This search looks for the biaxial strain in the (100) plane that brings the mean nearest-neighbour distance of In2Cd3SiO8 (Cm) to 2.0124 Å within 0.0005 Å. All runs use PBE in VASP. Runs are possible at -2, -1, 0, +1 and +2 % only, so the answer has to be one of these settings.

At 0 %, the first run yields 2.0186 Å.

So far the result is too high, and because stretching a crystal usually moves its atoms apart, the search moves to −2 %. There the calculation gives 2.0121 Å.

This is within the tolerance, and the search ends after two runs.

For exactly 2.0124 Å, interpolation between the runs gives about −1.91 %.